For LaCuO2 (R-3m), the biaxial strain in the (10-10) plane is sought at which its mean nearest-neighbour distance comes to 1.931 Å, within 0.001 Å, by means of PBEsol+D3(BJ)-ATM calculations performed with the unnamed plane-wave code. Calculations are available only at -1.6, -0.8, 0, +0.8 and +1.6 %, so the answer can be given only in terms of these settings.

Starting at +1.6 %, the first run returns 1.948 Å. The value obtained so far is too high, and since stretching a crystal usually moves its atoms apart, the next run was placed at +0.8 %, which gave 1.944 Å. A straight line through the last two runs reaches the target at about -1.80 %. The nearest available setting is -1.6 %, which gives 1.924 Å. Drawing a straight line through the two most recent runs places the target at roughly -0.76 %, so the next run is made at the nearest available setting, -0.8 %, and gives 1.931 Å. Since this agrees with the target of 1.931 Å within the tolerance, no further runs are needed.